Which of the crystals that contain aluminium has the desired formation energy?

Which of 12 crystals that contain aluminium has a formation energy of -2.70 eV/atom, within 0.10 eV/atom? The formation energy is calculated with SevenNet-0 in SevenNet 0.13.0, one candidate at a time.

Each candidate's mean nearest-neighbour distance is known from earlier work of this kind and is shown in the following table.

\begin{tabular}{lr}
\hline
candidate & mean nearest-neighbour distance (Å) \\
\hline
Al6Co2Ni (P-3m1) & 2.42 \\
Al2Ru5 (R-3m) & 2.58 \\
NbMnAlCo (F-43m) & 2.59 \\
AlCuAgPt (F-43m) & 2.69 \\
AlGaSbP (R3m) & 2.45 \\
Al2CuAg (P-6m2) & 2.63 \\
Al6CoNiRu (P3m1) & 2.44 \\
AlGa2AsP2 (Cm) & 2.40 \\
YScAlInO6 (R3) & 2.02 \\
Sc2AlGa4InO12 (P1) & 1.90 \\
Al4CuIr (I422) & 2.58 \\
LuAl2BiO6 (R3) & 1.98 \\
\hline
\end{tabular}

The choice of candidates is guided by a trend seen in earlier results for crystals that contain aluminium, in which a larger mean nearest-neighbour distance is mostly accompanied by a higher formation energy.

Beginning with NbMnAlCo, the formation energy is found to be -0.39 eV/atom.

The result exceeds the target, and the search turns to a smaller mean nearest-neighbour distance. The choice is LuAl2BiO6, at 1.98 Å, which yields -2.71 eV/atom.

This is the crystal the search was meant to find, and it took two runs to reach it.